Volume per atom of Ti3W4 (Fmmm) as a function of strain along [001] under uniaxial stress

Target: a volume per atom of 16.43 Å³ for Ti3W4 (Fmmm), within 0.01 Å³. Setting varied: strain along [001] under uniaxial stress. Method: PBE in VASP. Values are available at -1.6, -0.8, 0, +0.8 and +1.6 %. Other settings have no entries.

At -0.8 %, the first run gives 16.34 Å³.

So far the result is too low. We know that stretching a crystal usually gives it more volume. This points to +0.8 %, which gives 16.43 Å³. This is within the tolerance. The search ends here.